At what share of Ga replaced by Al does CaGa4O7 (C2/c) reach a volume per atom of 12.782 Å³, within 0.060 Å³? I addressed this with a series of PBE calculations in the unnamed plane-wave code. Calculations can be carried out only at the following settings: 0, 25, 50, 87.5 and 100 %.

My first run used 50 % and gave a value of 13.388 Å³. The result is too high, but one point cannot show the direction of change, so I added a run at 0 %. This gave 14.031 Å³. The last two runs, joined by a straight line, point to about 97 %. At 100 %, the closest available setting, I obtained 12.775 Å³. This is close enough to 12.782 Å³ to fall within the tolerance, so no further runs were needed.